The goal is a density of 7.992 g/cm³ for Mo4Te7Se (Cm), within 0.020 g/cm³. We vary the biaxial strain in the (100) plane and calculate each setting with rev-vdW-DF2 in VASP. We can run the calculations only at -3.6, -2.4, -1.2 and 0 %.

At 0 %, the first calculation yields 7.575 g/cm³. With the value too low, we turn to −1.2 %, because stretching a crystal usually lowers its density. This run gives 7.711 g/cm³.

From the last two runs, a linear estimate gives about −3.7 %. The nearest setting we can use is −3.6 %, and it gives 7.994 g/cm³. This lies within the tolerance, so the search stops here after three runs.